### Screening crystals that contain lanthanum for a target bulk modulus

The aim is to find which of 14 crystals that contain lanthanum has a bulk modulus of 48.4 GPa, within 6.0 GPa. The bulk modulus is calculated for one candidate at a time with r2SCAN in the unnamed plane-wave code.

Earlier calculations provide the formation energy of all candidates. They are collected in the table below.

| candidate | structure | formation energy (eV/atom) |
|---|---|---|
| La3ScN | Pm-3m | -0.572 |
| LaZn | CsCl type | -0.326 |
| La3In | Cu3Au type | -0.388 |
| LaTaSi2O8 | I-4m2 | -3.079 |
| KLaSn2O6 | P4/mmm | -2.370 |
| La4Mg3Zn | Im-3m | -0.156 |
| La2MnNiO6 | R-3 | -2.843 |
| LaAs | rock salt | -1.848 |
| LaLuAl2O6 | P-3m1 | -3.395 |
| La3Te2S | I4/mmm | -1.988 |
| LaCd2Ge2 | P-3m1 | -0.433 |
| Ac3La | Cu3Au type | 0.015 |
| LaGa3 | Cu3Au type | -0.467 |
| La4Y2O9 | R3 | -3.710 |

The candidates are crystals that contain lanthanum. For such crystals that contain lanthanum, earlier results link a higher formation energy with a lower bulk modulus in most cases. The choice relies on this link. The first candidate is LaGa3, with a bulk modulus of 63.7 GPa. Since the value is above the target, a crystal with a higher formation energy is chosen next. This is La4Mg3Zn (-0.156 eV/atom), which gives 36.7 GPa. On a linear estimate, the target corresponds to a formation energy of about -0.291 eV/atom. Among the candidates not yet tried, LaZn is closest with -0.326 eV/atom. Its result is 48.8 GPa. With this result the target of 48.4 GPa is met, and the search stops after three runs.